### A target transverse speed of sound among crystals of three elements

Target: a transverse speed of sound of 2.509 km/s, within 0.100 km/s, among 10 crystals of three elements. Candidates are computed one by one using PBE in VASP 6.6.1. Below are the mean nearest-neighbour distances of the candidates, as found in earlier calculations.

| candidate | structure | mean nearest-neighbour distance (Å) |
|---|---|---|
| BaBe3O4 | P-62c | 1.74 |
| MgSnS2 | P4/mmm | 2.79 |
| Ta2SeC | P-6m2 | 2.39 |
| La2ZnAu | P4/mmm | 3.27 |
| FeRu2Sn | Heusler | 2.69 |
| Li2HgI4 | P-42m | 2.80 |
| ScInN2 | R3m | 2.13 |
| Al2CuAg | R3m | 2.66 |
| B2PN | P3m1 | 1.70 |
| Al3AsN2 | P3m1 | 2.00 |

Following earlier results for crystals of three elements, in which a larger mean nearest-neighbour distance mostly came with a lower transverse speed of sound, the choice is made accordingly.

The search begins with Ta2SeC, at 3.286 km/s.

Since the value is too high, we pick Al2CuAg with its larger mean nearest-neighbour distance (2.66 Å) and obtain 2.539 km/s.

That is within tolerance. This crystal is the one looked for, and the search ends.